Here we search for one setting. What pressure brings the change in volume per atom of CaS (rock salt) to -1.545 %? We accept any result within 0.200 %. The runs use UPET with PET-OMAD-S. Keep in mind that we cannot pick any setting we like. Runs exist for 1, 2, 3 and 4 GPa and nothing else.

First try: 2 GPa. This gives -3.157 %. Too low. We need a second point to see which way the value moves. At 1 GPa it is -1.595 %. This is close enough to the target of -1.545 %. We stop here.